Search among crystals that contain antimony by bulk modulus

Which of 11 crystals that contain antimony has a bulk modulus of 71 GPa, within 4 GPa, is determined by calculating the bulk modulus for one candidate at a time with SevenNet-0 in SevenNet 0.13.0. For each candidate, the formation energy has been obtained in earlier calculations. The values are as follows.

```
candidate           formation energy (eV/atom)
MnAlFeSb (P2_1)                        -0.0550
Y4TaNb2SbO16 (C2)                      -2.9850
Li16Sb2N8O (R-3)                       -0.5995
In6Sb2AsP3 (Pm)                        -0.1532
Zn4Sn4Sb2AsP5 (P1)                     -0.1590
Sn4Bi3SbO14 (R-3m)                     -1.4961
AlIn4Sb5 (I-4)                         -0.1283
Al3SbAs2 (P3m1)                        -0.3738
MnNi2Sb (P6_3/mmc)                     -0.1059
In4Sb2AsP (R3m)                        -0.1381
ScAl2SbO6 (R3)                         -2.6313
```

The choice is guided by earlier results for crystals that contain antimony, in which a higher formation energy mostly came with a lower bulk modulus.

A value of 141 GPa is calculated for the first candidate, ScAl2SbO6. With the result too high, Li16Sb2N8O is calculated next, as its formation energy of -0.5995 eV/atom is higher. The value obtained is 73 GPa. The crystal sought is thereby found, and no further candidates are examined.